### Tuning the mean nearest-neighbour distance of TaSbO5 (I4mm) by pressure

At which pressure does the mean nearest-neighbour distance of TaSbO5 (I4mm) come to 1.8722 Å, within 0.0030 Å? We answer this with LDA calculations in VASP. Runs are available at 0, 5, 10 and 20 GPa and at no other setting.

The search begins at 0 GPa, which gives 1.8923 Å. With the value too high, the study turns to the side that the physics favours, because pressure usually brings the atoms closer together. It runs 10 GPa and obtains 1.8534 Å. Drawing a straight line through the last two results places the target near 5.2 GPa. We take 5 GPa, the nearest setting we can use, and obtain 1.8717 Å. The result lies within the tolerance, which ends the search after three runs.